Looking through crystals that contain gallium for a target effective hole mass

Which of 8 crystals that contain gallium has an effective hole mass of 1.004 mₑ, within 0.030 mₑ? We calculate the effective hole mass with r2SCAN in VASP, one candidate at a time. For the structure relaxation, rev-vdW-DF2 was used, which is not the method behind the values shown here. The table below collects the minimum direct gap of the candidates, taken from earlier calculations.

\begin{tabular}{lrr}
\hline
candidate & structure & minimum direct gap (eV) \\
\hline
Ga2B2AsN3 & P-6m2 & 0.9 \\
GaSBr & Pmmn & 1.8 \\
GaInAsCl & R3m & 1.5 \\
Al2GaBN4 & Pmm2 & 2.6 \\
Ga2PCl & P-6m2 & 1.1 \\
Al3Ga5N8 & Pmm2 & 2.3 \\
Ga2Ge2O5 & P-3m1 & 1.3 \\
GaBiTeSe2 & Cm & 0.9 \\
\hline
\end{tabular}

In earlier results for crystals that contain gallium, the minimum direct gap and the effective hole mass mostly rise together, so a larger minimum direct gap points to a larger effective hole mass. This guides the choice.

A first calculation for Ga2Ge2O5 gives 1.117 mₑ. The value lies above the target. We therefore choose a crystal with a smaller minimum direct gap, namely Ga2PCl (1.1 eV), which gives 1.012 mₑ. This result meets the tolerance, so this crystal is the one we wanted.